This section seeks the biaxial strain in the (0001) plane for which Sn2Se3S (P3m1) attains a mean nearest-neighbour distance of 2.672 Å, allowing a deviation of 0.001 Å. The mean nearest-neighbour distance is calculated with PBE+D3(BJ) using VASP 6.6.1. Runs were possible at -2.25, -1.5, -0.75 and 0 % only, and the discussion below is confined to these settings.

As a starting point, the calculation at 0 % gives 2.687 Å. At -1.5 %, the calculation gives 2.671 Å. This setting was selected because the preceding value was too high and because stretching a crystal usually moves its atoms apart. The result agrees with the target of 2.672 Å to within the tolerance, so no further runs are required. Interpolation between the calculated points indicates that exactly 2.672 Å would correspond to a setting of about -1.406 %.